The question is which of 11 films with (11-20) faces that contain phosphorus has an electron affinity of 4.41 eV, within 0.04 eV. We calculate the electron affinity for one candidate at a time, with PBEsol in VASP. The crystal structures had been relaxed with PBE before these calculations. The table below lists the band gap of each candidate, known from earlier calculations.

| candidate | crystal structure | film | band gap (eV) |
|---|---|---|---|
| ZnSiAsP(11-20) | R3m | 3.9 Å | 0.48 |
| GaInP2(11-20) | P3m1 | 8.1 Å | 1.63 |
| B2PN(11-20) | P3m1 | 8.7 Å | 0.78 |
| CaCuP(11-20) | P6_3/mmc | 8.1 Å | 0.72 |
| BP(11-20) | R-3m | 8.1 Å | 0.28 |
| Al2GaIn2P5(11-20) | R3m | 4.0 Å | 1.99 |
| Al2Ga3P5(11-20) | R3m | 3.9 Å | 1.98 |
| AlBPN(11-20) | P3m1 | 6.3 Å | 1.84 |
| GaIn2As2P(11-20) | P3m1 | 4.2 Å | 1.62 |
| Ga2AsP(11-20) | P3m1 | 5.9 Å | 0.90 |
| Ga2PN(11-20) | P3m1 | 7.1 Å | 1.00 |

For films with (11-20) faces that contain phosphorus, earlier results indicate that the electron affinity is mostly smaller when the band gap is larger. The next candidate is chosen with this in mind.

Run 1: Al2Ga3P5(11-20), which gives 3.81 eV.

That is too low, so a crystal with a smaller band gap is next: GaIn2As2P(11-20), with a band gap of 1.62 eV. It gives 3.69 eV.

GaIn2As2P(11-20) does not follow the rule of thumb: its result lies further from the target. This shows that the band gap is not all that matters. The search continues. Since we are below the target, we move to a smaller band gap. Ga2AsP(11-20), at 0.90 eV, gives 4.57 eV.

Linear estimate from the last two points: a band gap of about 1.03 eV. The closest remaining candidate is Ga2PN(11-20), at 1.00 eV, and it yields 4.38 eV.

This crystal is therefore the one we were looking for, and the search ends after four runs.